# Progress report: searching crystals that contain zirconium for a given bulk modulus

Among 14 crystals that contain zirconium, I am looking for one with a bulk modulus of 171.7 GPa, within 6.0 GPa. I calculate the bulk modulus one candidate at a time with MACE-MPA-0+D3(BJ) in MACE.

Before choosing, I collected the formation energy of each candidate from earlier calculations, as shown in the following table.

| candidate | formation energy (eV/atom) |
|---|---|
| Zr2SeS3 (P3m1) | -1.559 |
| ZrAl2PbO6 (P4/mmm) | -2.712 |
| Zr3Si3N8 (Pm) | -1.156 |
| Zr2Se3S (P3m1) | -1.425 |
| Sr2ZrPbO6 (P4/mmm) | -2.646 |
| ZrHfBr6Cl2 (P1) | -1.805 |
| Ce3ZrO8 (P4/mmm) | -3.627 |
| ZrGeO4 (I-4m2) | -2.590 |
| ZrHf4Se10 (P-3m1) | -1.373 |
| Sr2ZrSnO6 (Amm2) | -2.952 |
| ZrPtS4 (P-3m1) | -1.022 |
| Ba2Sr2Zr3HfO12 (P-1) | -3.505 |
| Zr3HfO8 (Cm) | -3.543 |
| BaSr2ZrTi2O9 (P-3m1) | -3.381 |

Earlier results for crystals that contain zirconium indicate that the bulk modulus tends to be lower when the formation energy is higher, so I chose candidates with this in mind.

1. First I calculated ZrAl2PbO6, and the bulk modulus is 179.7 GPa.
2. Above target, so the next candidate is ZrGeO4, with a higher formation energy of -2.590 eV/atom. It gives 171.0 GPa.

I therefore ended the search here, since this is the crystal I set out to find.